### Crystals that contain hafnium: crystal with a given maximum zone-centre phonon frequency without LO shift

Target: a maximum zone-centre phonon frequency without LO shift of 630.87 cm⁻¹ within 20.00 cm⁻¹. Candidates: 10 crystals that contain hafnium. Calculations: PET-OMat-S, UPET, one at a time. The mean atomic mass of each candidate is already known:

| candidate | structure | mean atomic mass (u) |
|---|---|---|
| KLaHf2O6 | Amm2 | 63 |
| Hf5TaC4 | P3m1 | 112 |
| HfTi2MoSi4 | Pm | 60 |
| HfTiRu3 | P4mm | 106 |
| HfVSiC | R3m | 67 |
| ZrHf2NbSi4 | Pmm2 | 82 |
| HfNbNi2 | P4/mmm | 97 |
| HfNbCrN3 | I4mm | 61 |
| HfNbO4 | P2_1 | 56 |
| Hf3Ga3Mo2 | P6_3/mcm | 117 |

Trend for crystals that contain hafnium from earlier results: higher mean atomic mass, mostly lower maximum zone-centre phonon frequency without LO shift. The candidates are chosen accordingly. First candidate: HfNbCrN3, with a maximum zone-centre phonon frequency without LO shift of 690.44 cm⁻¹. The result exceeds the target. Next: HfVSiC, whose mean atomic mass is higher (67 u). Result: 623.90 cm⁻¹. The result matches the target 630.87 cm⁻¹, so this is the crystal looked for. The search stops after two runs.